Which biaxial strain in the (001) plane gives MnCo2Si (Heusler) the mean nearest-neighbour distance we want

At what biaxial strain in the (001) plane does the mean nearest-neighbour distance of MnCo2Si (Heusler) come to 2.428 Å (within 0.002 Å)? To find out, we ran r2SCAN calculations in the unnamed plane-wave code. The available settings are -2.4, -1.2, 0, +1.2 and +2.4 %, and no others can be run.

At 0 %, the first calculation gives 2.418 Å. Given that stretching a crystal usually moves its atoms apart, and with the last value too low, the search moves on to +2.4 %. That run gives 2.439 Å. A linear estimate based on the last two runs lands at about +1.1 %. The run at the nearest setting, +1.2 %, gives 2.428 Å. This falls inside the tolerance, so the search is finished.